Problem: find the biaxial strain in the (001) plane for which the strain normal to the plane of Ga2O3 (Pbcn) is 1.0 %, within 0.2 %. Method: calculations with SevenNet-0, carried out in SevenNet. Only the settings -2.4, -1.2, +1.2 and +2.4 % are available for the runs, so the answer has to be one of these.

A first run is made at +1.2 %, and it gives -1.0 %.

The value so far is too low. Since a crystal that is stretched in a plane usually gets thinner across it, the next setting to try is -2.4 %, which gives 2.2 %.

A straight line through the last two runs reaches the target at about -1.0 %. The nearest available setting is -1.2 %, which gives 1.1 %.

The search is therefore complete after three runs, with the result within the tolerance.